The biaxial strain in the (001) plane is to be found at which NaLiTi2O4 (C2/m) has a mean nearest-neighbour distance of 2.067 Å, within 0.002 Å. Calculations are done with PBEsol in VASP. Runs can be performed at the following settings only: -2, -1, 0, +1 and +2 %.

A first run at -2 % gives 2.055 Å. So far the result is too low. It is known that stretching a crystal usually moves its atoms apart. The next setting was therefore -1 %, which gave 2.067 Å. With this, the target of 2.067 Å is matched within the tolerance. The search ends here.